Identifying one of the crystals of three elements with a specified minimum direct gap

Among 14 crystals of three elements, a crystal with a minimum direct gap of 3.77 eV is sought, within a tolerance of 0.20 eV. Each candidate is calculated in turn, with DD-r2SCANH in VASP 6.6.1. Structural relaxation was carried out separately, with r2SCAN, before the present calculations. The mean atomic mass is already known for every candidate and is listed below.

| candidate | mean atomic mass (u) |
|---|---|
| ZnBeO2 (I-42d) | 26.60 |
| TaGaPt (half-Heusler) | 148.58 |
| LiZnAs (half-Heusler) | 49.08 |
| Si3GeO8 (Cmmm) | 23.74 |
| SiCN2 (Pmn2_1) | 17.03 |
| Ca3V2O8 (C2/m) | 26.93 |
| Ba6GeO8 (Fm-3m) | 68.31 |
| GaInP2 (P-4m2) | 61.62 |
| ZrSnO4 (Pc) | 45.66 |
| TaInPt (half-Heusler) | 163.62 |
| Al2InAs3 (I-4m2) | 65.59 |
| YVO4 (I4_1/a) | 33.97 |
| Lu2Si2O7 (C2/m) | 47.10 |
| YBiO3 (P-3m1) | 69.18 |

Earlier results for crystals of three elements show that those with a higher mean atomic mass mostly have a smaller minimum direct gap. This trend guides the choice of candidates here.

First, ZrSnO4 was calculated, giving 5.83 eV. The value lies above the target. The next calculation was for YBiO3, which has a higher mean atomic mass (69.18 u), and the result was 3.82 eV. The result matches the target of 3.77 eV, so this is the crystal that was looked for. The search took two runs.